This section determines, by vdW-DF-C09 calculations in SIESTA 5.4.2, the biaxial strain in the (10-10) plane that brings the strain normal to the plane of LuCuSn (P6_3mc) to −0.5 % with a tolerance of 0.1 %. Only the settings -1.6, -0.8, +0.8 and +1.6 % are available for these runs.

Starting at −0.8 % yields 0.6 %.

The value so far is too high. Since a crystal that is stretched in a plane usually gets thinner across it, the next setting lies on the side this indicates, and +0.8 % gives −0.5 %.

The target is reached to within tolerance, and the search ends.